**Looking through single layers for a given effective electron mass**

I am looking for a crystal among 14 single layers whose effective electron mass is 0.598 mₑ, within 0.030 mₑ. Each candidate is calculated in turn with rev-vdW-DF2 in CP2K. Earlier calculations provide the minimum direct gap for all candidates, listed here.

```
candidate   minimum direct gap (eV)
GeSnS4                        1.314
MoO3                          2.529
GaSe                          1.963
GeSb2Te3Se                    0.757
CdPSe3                        1.577
W2MoSe3S3                     1.661
MoTe2                         1.038
SnSb2Te4                      0.832
CaZnH4O4                      3.430
ZrHfO4                        4.671
BN                            4.700
W3Se2S4                       1.824
PbBi2Se4                      1.177
Ge2SeS                        1.503
```

For single layers, those whose minimum direct gap is larger have mostly had an effective electron mass that is larger as well, according to earlier results. That guides which candidate comes next.

1. The first candidate is GeSnS4, and its effective electron mass comes out as 0.314 mₑ.
2. The result is below the target. I turn to a crystal with a larger minimum direct gap, MoO3 (2.529 eV), which gives 0.607 mₑ.

With this, the crystal that meets the target of 0.598 mₑ is found, and the search ends.